The question here is the biaxial strain in its plane at which the band gap of InS (single layer) comes to 1.72 eV, within 0.02 eV. It is answered by calculations with PBE in FLEUR MaX-R8.1. Before these calculations, the structures were relaxed with PBEsol. Calculations can be done at 0, +0.8, +1.6 and +2.4 % and at no other setting.

Starting at 0 %, the result is 2.01 eV. A value that is too high at the outermost setting leaves a single direction open. The search therefore continues with +1.6 % and obtains 1.73 eV. This agrees with 1.72 eV to within the tolerance, and the search is complete.